At what thickness of a film with (111) faces does the ionisation energy of Mg2Sn (antifluorite) come to 3.74 eV, within 0.02 eV? This is settled by calculations with PBEsol in VASP 6.6.1. The crystal structures had been relaxed beforehand with PBE. No settings other than 3.9, 7.9, 11.8 and 15.7 Å were accessible to the calculations.

Starting at 15.7 Å, the result is 3.39 eV. The first run, at the extreme end of the available settings, gives a value below the target, so only the settings on one side remain. The next is 11.8 Å, which gives 3.45 eV.

The step moved toward the target without reaching it. Going further, to 7.9 Å, gives 3.59 eV. The last step went the right way but not far enough, so the next run is at 3.9 Å. It gives 3.74 eV. This lies within the tolerance, and the search ends after four runs.